# Search over biaxial strain in the (0001) plane for a target basal-plane lattice thermal conductivity at 300 K of TiSiC2 (R3m)

This search looks for the biaxial strain in the (0001) plane that gives TiSiC2 (R3m) a basal-plane lattice thermal conductivity at 300 K of 184.23 W/(m K), within 3.00 W/(m K). All runs use PET-MAD-S 1.6+D3(BJ) in UPET. Calculations can be done for -1, 0, +1 and +2 % and for no other settings.

The first run is at 0 %. It gives 175.27 W/(m K). This is too low. One run does not show which way to go, so a second run is made at +1 %. It gives 158.15 W/(m K).

The value moved away from the target. -1 %, on the other side, gives 189.06 W/(m K). -1 % and 0 % are adjacent settings. Their results bracket the target of 184.23 W/(m K). Neither lies within the tolerance. The nearer one is -1 %, giving 189.06 W/(m K). The target would be reached at about -0.6 % on a straight line between them.